Calculations with PBE in GPAW 26.7.0 are used to determine the biaxial strain in the (110) plane at which the maximum zone-centre phonon frequency without LO shift of Ge (diamond) equals 279.6 cm⁻¹, within 1.0 cm⁻¹. Calculations are available only at the following settings: -1.5, 0, +1.5 and +3 %.

Run 1 is made at -1.5 % and gives 285.2 cm⁻¹.

The first run used the extreme setting at one end of the available range, and its value was already too high. Only settings on one side of it could therefore bring the value down, and the next run used 0 %, which gave 279.3 cm⁻¹.

This meets the target within the tolerance. In total, two runs were needed.

Between the runs, the interpolated setting for exactly 279.6 cm⁻¹ is about -0.08 %.